The aim was to find the share of P replaced by As at which AlP (zinc blende) attained a volume per atom of 21.3 Å³ within 0.1 Å³. Calculations were performed with MACE-MPA-0 in MACE 0.3.16. Only the settings 0, 25, 50, 75 and 100 % were available for the calculations.

The search began at 75 %, which gave 22.6 Å³.

As the value lay above the target and its dependence on the setting was not yet known, a second point at 25 % was calculated. It gave 21.3 Å³. This value fell within the tolerance, so the search was concluded after two runs.